# Picking one of the crystals that contain yttrium by its bulk modulus

The question was which of 15 crystals that contain yttrium had a bulk modulus of 41.52 GPa, within 6.00 GPa. I calculated the bulk modulus for one candidate at a time with PET-OMAD-S in UPET 0.3.1.

The mean nearest-neighbour distance of each candidate was already known from earlier calculations:

\begin{tabular}{lrr}
\hline
candidate & structure & mean nearest-neighbour distance (Å) \\
\hline
YTaB4 & Pmmm & 2.0260 \\
LuYOs4Si4 & Cmmm & 2.5294 \\
Y2GaSn2Bi & Amm2 & 3.0093 \\
Y2Sc2AlN5 & I4/mmm & 2.1361 \\
YSc3InN5 & Cm & 2.2402 \\
YSi2 & P6/mmm & 2.5809 \\
Y3Ga2InN6 & P3m1 & 2.0859 \\
YSc3InN5 & I4mm & 2.2286 \\
LiYTe2 & R-3m & 3.0050 \\
Y3Sc4N7 & C2/m & 2.2737 \\
Y2HfB6 & R-3m & 2.0860 \\
NaYO2 & R-3m & 2.3367 \\
Y2Sc3AlN6 & Cm & 2.1562 \\
Y2Ga3InN6 & P31m & 2.0106 \\
YMg & CsCl type & 3.2542 \\
\hline
\end{tabular}

In earlier results for crystals that contain yttrium, the bulk modulus was mostly lower when the mean nearest-neighbour distance was larger, which I used to pick the next candidate. My first pick was LuYOs4Si4, with a result of 165.20 GPa. The result was above the target, so the next candidate needed a larger mean nearest-neighbour distance. I chose YMg (3.2542 Å), which gave 40.75 GPa. YMg met the target with 40.75 GPa, after two runs.